# LiCo6P4 (P-6m2): adjusting the biaxial strain in the (11-20) plane to reach a given volume per atom

We want to know the biaxial strain in the (11-20) plane for which the volume per atom of LiCo6P4 (P-6m2) comes to 10.869 Å³ within 0.030 Å³. Calculations with PBE, carried out in VASP 6.6.1, will tell us. Keep in mind that runs are available only at -3, -2, -1 and 0 %, so the answer has to be one of these values.

A first run at −2 % gives a value of 10.921 Å³.

Since the value is too high and stretching a crystal usually gives it more volume, there is no need to test settings on the other side. The next run, at −3 %, produces 10.792 Å³.

Although the target of 10.869 Å³ lies between the results for −3 % and −2 %, which are neighbours among the available settings, neither result is close enough to count. The best we can report is −2 %, giving 10.921 Å³. Interpolating linearly between the two results suggests that the target would be reached at about −2.4 %.